# Target lattice parameter c for ScIn3O6 (R3): search over the share of In replaced by Ga

The question is at which share of In replaced by Ga the lattice parameter c of ScIn3O6 (R3) reaches 13.99 Å, within 0.04 Å. It is answered by PBE calculations in VASP. No settings other than 0, 33.3, 66.7 and 100 % are accessible for the runs.

The first run is made at 100 %, and 13.86 Å is obtained. Too low a value was returned by the first run, made at an extreme setting. This left settings on a single side, of which 66.7 % was taken next. It gave 14.01 Å. Since the tolerance is satisfied, the search stops at this point, after two runs.